The question is at which share of Ge replaced by Pt the gap between filled and empty levels of GeSe (Pnma) reaches 0.64 eV, within 0.04 eV. We answer it with rev-vdW-DF2 calculations in CP2K. The structures used here were first relaxed with r2SCAN+rVV10. The tabulated values were then calculated on those fixed structures. Only the settings 0, 6.25, 12.5 and 25 % can be used here, so any value in between has to be judged from these runs.

At 12.5 %, the result is 0.37 eV. Too low. One run is not enough to know which way to go, so the next run is at 25 %. It gives 0.00 eV. From a linear estimate through the last two points, the target should be reached at roughly 3.4 %. Running at the nearest setting, 6.25 %, gives 0.64 eV. That meets the target within the tolerance, which ends the search after three runs.

The table below lists all runs described above, in the order in which they were made.

\begin{tabular}{lr}
\hline
share replaced (\%) & gap between filled and empty levels (eV) \\
\hline
12.5 & 0.37 \\
25 & 0.00 \\
6.25 & 0.64 \\
\hline
\end{tabular}